# Selecting from crystals that contain lead by bulk modulus

Calculations with AM05 in SIESTA are used to find which of 10 crystals that contain lead has a bulk modulus of 52.5 GPa. Candidates are taken one by one, and a deviation of up to 2.0 GPa is accepted. Known values of the mean nearest-neighbour distance, from earlier calculations, are listed for each candidate below.

```
candidate             mean nearest-neighbour distance (Å)
Mg2Pb (antifluorite)                                2.978
CsPbIF2 (P4/mmm)                                    2.859
Cd2AuPtPb2 (F222)                                   2.884
PbO (rock salt)                                     2.611
PbClF (P4/nmm)                                      2.729
Hg3PbS4 (P-43m)                                     2.587
PbS (rock salt)                                     2.978
NaPb3 (Cu3Au type)                                  3.460
Mg3PbSe2S2 (Cmmm)                                   2.707
PbSe (rock salt)                                    3.085
```

For crystals that contain lead, earlier results show that the bulk modulus is mostly lower where the mean nearest-neighbour distance is larger. This helps in choosing which candidate to try. The first calculation, for Hg3PbS4, gives 61.3 GPa. That is too high, so the next candidate has a larger mean nearest-neighbour distance: Mg3PbSe2S2, with 2.707 Å. It gives 61.1 GPa. Too high. The search moves to a larger mean nearest-neighbour distance and takes CsPbIF2 (2.859 Å). Its result is 30.1 GPa. By a linear estimate from the last two results, the target lies near a mean nearest-neighbour distance of 2.749 Å. The closest candidate left is PbClF (2.729 Å). It gives 56.9 GPa. No match was found. Judging by the results so far and the rule behind the search, the mean nearest-neighbour distance of the wanted crystal should lie between 2.729 Å and 2.859 Å. No candidate left to try has a mean nearest-neighbour distance in that interval. The closest was PbClF, at 56.9 GPa.